For SiGe2Sn (R3m), the biaxial strain in the (0001) plane that gives an in-plane stress of −3.9 GPa within 0.4 GPa is determined with GFN1-xTB, using tblite 0.8.0. Calculations can be carried out at -3, -1.5, +1.5 and +3 % and at no other settings.

The search is started at −1.5 %, where −1.9 GPa is obtained. Because more stretching needs more tensile stress, and the value so far is too high, the search was moved to −3 %. A value of −3.8 GPa was found. This lies within the tolerance of the target, and the search is stopped here.